The task was to find the strain along [001] under uniaxial stress at which the maximum zone-centre phonon frequency without LO shift of Al2CoAg (P4/mmm) reached 354.0 cm⁻¹, within 0.6 cm⁻¹. This was answered with calculations using PBEsol in VASP. The available settings were -1, 0, +1 and +2 %, and no runs were made at other values.

The search began with a run at +1 % and a result of 350.5 cm⁻¹. This came out too low, but one run alone did not show the direction, so a second run followed at +2 %, giving 346.0 cm⁻¹.

A linear estimate from the last two runs put the target at about +0.2 %, so we ran at 0 %, the closest setting available. It gave 354.1 cm⁻¹. This met the requirement, and no further runs were made.